At which share of Sb replaced by As does AlGa2InSb4 (Cm) have a density of 4.909 g/cm³? Tolerance 0.010 g/cm³. Runs use PBE in the unnamed plane-wave code. Settings are limited to 0, 25, 50, 75 and 100 %. Other values cannot be run.

Started at 50 %. Result: 4.951 g/cm³. Too high. One run does not show which way to go. Second run at 100 %: 4.818 g/cm³. From a straight line through the last two results: about 66 %. Nearest setting, 75 %, gives 4.905 g/cm³. This is within the tolerance of the target. The search ends.